This section records a search among 10 crystals that contain niobium for one with a density of 6.3 g/cm³, within 0.2 g/cm³. Each candidate was calculated in turn with PBEsol in Quantum ESPRESSO 7.5. Below, each candidate is listed with its known mean atomic mass.

| candidate | mean atomic mass (u) |
|---|---|
| Ta3NbC5 (Cm) | 77.31 |
| HfTi2NbN4 (P2/m) | 52.89 |
| Nb2WMo2 (C2/m) | 112.31 |
| NaNbN2 (R-3m) | 35.98 |
| ZrNbN2 (Fd-3m) | 53.04 |
| TaNbMo2 (Heusler) | 116.44 |
| Nb3Pb (Pm-3n) | 121.48 |
| NbW7 (P-4m2) | 172.47 |
| HfNb (C2/m) | 135.70 |
| Sr2NbSnO6 (P4/mmm) | 48.29 |

I relied on a trend seen in earlier results for crystals that contain niobium: where the mean atomic mass is higher, the density is mostly higher as well.

I started with NbW7, which gives 17.7 g/cm³. Too high, so I looked for a lower mean atomic mass and took NaNbN2 (35.98 u). The result is 5.1 g/cm³. A straight line through the last two results puts the target at a mean atomic mass of about 48.98 u. Of the remaining candidates, Sr2NbSnO6 comes closest (48.29 u), and it gives 6.0 g/cm³. The linear estimate from the last two results is a mean atomic mass of about 52.39 u. Among the remaining crystals, HfTi2NbN4 with 52.89 u is nearest, and its result is 8.7 g/cm³. After four runs, the search ends without a match. From the results so far and the rule that guided the search, I expected the wanted crystal to have a mean atomic mass between 48.29 u and 52.89 u, but none of the untried candidates falls in that range. The closest result was that of Sr2NbSnO6, at 6.0 g/cm³.